9 crystals of space group P31m that contain tin. Looking for a mean nearest-neighbour distance of 2.4654 Å (within 0.0200 Å). One calculation per candidate, r2SCAN in VASP. Candidates and their mean atomic mass, known in advance:

```
candidate  mean atomic mass (u)
Si6SnC5                      29
Si5SnC6                      28
SiGe6Sn5                     88
SiGe8Sn3                     80
Si5Ge4Sn3                    66
SiSn5C6                      58
Si5Sn                        43
Si8GeSn3                     54
GeSn6C5                      70
```

Earlier results on crystals of space group P31m that contain tin: mean atomic mass and mean nearest-neighbour distance mostly rise together. A higher mean atomic mass usually means a larger mean nearest-neighbour distance. This guides which candidate to try.

Run 1 is SiGe8Sn3. Its mean nearest-neighbour distance comes out at 2.5091 Å. Over target, so lower mean atomic mass next. Candidate Si5Ge4Sn3, mean atomic mass 66 u. Result: 2.4696 Å. This is the crystal we were looking for. The search ends.